The task is to find the share of Al replaced by In at which AlP (zinc blende) has a volume per atom of 22.777 Å³, within 0.300 Å³, using PET-OMat-S calculations in UPET. Here the choice is restricted: a run can be set up at 0, 25, 50, 75 and 100 %, but nowhere else.

A first calculation is made at 75 %. It returns 24.854 Å³. With the value too high and no direction yet known, the next calculation goes to 25 %. It returns 22.107 Å³. Since 25 % and 75 % bracket the target, 50 %, which lies between them, comes next. The result is 23.425 Å³. The search ends without a match. The settings 25 % and 50 % are neighbours, and the target of 22.777 Å³ lies between their results, yet neither comes within the tolerance. The closer of the two is 50 %, with 23.425 Å³, and a straight line between the two results reaches the target at about 38 %.